## Screening crystals that contain phosphorus by formation energy

Among 11 crystals that contain phosphorus, we look for a crystal whose formation energy equals −0.33 eV/atom within 0.06 eV/atom. Each candidate is calculated in turn with PBEsol in CP2K. The table below lists the volume per atom of each candidate from earlier calculations.

```
candidate        volume per atom (Å³)
Al3Ga2InP6 (Cm)                 21.38
BiSbP2O10 (P-1)                 13.52
Al2B2PN3 (Amm2)                  9.98
RbSbP2 (Fd-3m)                  47.92
GaIn3P4 (P-43m)                 24.30
Al2Ga3InP6 (Cm)                 21.34
ZrHf2PC (R3m)                   16.89
NbPSe4 (Cmmm)                   22.91
K4CdP2 (R-3m)                   35.56
Al2AsP (R3m)                    22.10
NaSbP2 (Fd-3m)                  47.55
```

Among crystals that contain phosphorus, a larger volume per atom mostly goes with a higher formation energy in earlier results. We use this trend to choose the next candidate. Starting with Al3Ga2InP6, we find a formation energy of −0.46 eV/atom. The value falls short of the target, and we choose GaIn3P4, whose volume per atom is larger at 24.30 Å³. It gives −0.28 eV/atom. With −0.28 eV/atom, GaIn3P4 satisfies the target of −0.33 eV/atom, and the search ends after two runs.